For SiGeO4 (Cmmm), the minimum direct gap depends on the strain along [010] under uniaxial stress. The aim is a minimum direct gap of 5.16 eV, within 0.02 eV. We calculate it with G0W0@LDA in ABINIT 10.8.3. The crystal structures had been relaxed beforehand with PBEsol. Only the settings 0, +1, +2 and +3 % can be computed. Values between them are not available.

We begin at 0 %. The result is 5.48 eV. The value from the first run is too high. That run used the outermost setting, so nothing lies further in that direction. We therefore turn to +2 %, and obtain 5.27 eV. A straight line through the two latest results suggests about +3.0 %. Since +3 % is the nearest setting, we run there. It gives 5.16 eV. This is within the tolerance. No further run is needed.